Transverse strain of Na4LiBr5 (I4/mmm) as a function of strain along [001] under uniaxial stress

We want the strain along [001] under uniaxial stress at which Na4LiBr5 (I4/mmm) has a transverse strain of 0.200 %, with a tolerance of 0.020 %. Each run is an r2SCAN calculation in the unnamed plane-wave code. For this question, the set of allowed settings is fixed: -1, -0.5, +0.5 and +1 %.

The first run, at −0.5 %, gives 0.099 %. The next run uses −1 % and gives 0.198 %. This choice follows from two facts: the value so far is too low, and a crystal that is stretched in one direction usually shrinks across it. The value is close enough to the target of 0.200 %, so no further run is needed.